Sought: one of 10 crystals of two elements with a shear modulus of 12 GPa, within 1 GPa. Candidates are calculated one at a time with revPBE+D3 in SIESTA.

Values of the mean nearest-neighbour distance, taken from earlier calculations, are listed for all candidates.

| candidate | structure | mean nearest-neighbour distance (Å) |
|---|---|---|
| CaCl2 | fluorite | 2.92 |
| MgCl2 | R-3m | 2.54 |
| ZnF2 | Pbcn | 2.00 |
| MgI2 | R-3m | 2.95 |
| Sb2S3 | R-3m | 2.75 |
| Na3P | I4/mmm | 3.01 |
| MgF2 | Pbcn | 2.00 |
| HgF2 | fluorite | 2.41 |
| InSe | P-6m2 | 2.69 |
| InTe | P-6m2 | 2.83 |

For crystals of two elements, earlier results link a larger mean nearest-neighbour distance to a lower shear modulus in most cases. The choice follows this rule. Starting with InTe gives a shear modulus of 16 GPa. Too high. Next is a crystal with a larger mean nearest-neighbour distance: Na3P, at 3.01 Å. It gives 12 GPa. The result is within the tolerance. This crystal is the one sought, found after two runs.